At which biaxial strain in its plane does the mean nearest-neighbour distance of PbSe (single layer) reach 2.8079 Å, within 0.0020 Å? I answer this with MACE-MPA-0 calculations in MACE. For this exercise, runs are possible at -1.2, 0, +1.2 and +2.4 % only.

I begin with −1.2 %, which yields 2.8523 Å. Because the first setting was already the last one available in its direction, a value that is too high leaves me with one side to search. I pick 0 % and obtain 2.8361 Å. I fit a straight line to the last two runs and read off about +2.1 %. The run at +2.4 %, the nearest available setting, gives 2.8073 Å. This is within the tolerance of the target, so I stop here after three runs.